Among 10 crystals of three elements, one with a mean nearest-neighbour distance of 1.986 Å (tolerance 0.030 Å) is sought. Candidates are calculated one by one using PBE in VASP.

The mean atomic mass is already known for all candidates and is listed as follows.

```
candidate  structure  mean atomic mass (u)
Ga2SiO5         Pnma                 30.94
ZrS2O6          Pa-3                 27.93
AlGa4As5          Cm                 68.05
Al2BiAs         P3m1                 84.47
NbVN2         P4/mmm                 42.97
MgZn7O8          R3m                 38.12
NbTlS3          Pnma                 78.69
Ni6Si2Ge       P-62m                 53.44
Mn2AlO4     I4_1/amd                 28.69
InAgO           C2/m                 79.56
```

In earlier results for crystals of three elements, mean atomic masses and mean nearest-neighbour distances mostly moved in the same direction: a higher mean atomic mass, a larger mean nearest-neighbour distance. This trend guides the selection here.

1. The search begins with AlGa4As5, for which the result is 2.483 Å.
2. Too high. Moving to a lower mean atomic mass, MgZn7O8 (38.12 u) is calculated and yields 2.001 Å.

This crystal meets the target, and no further candidates need to be checked.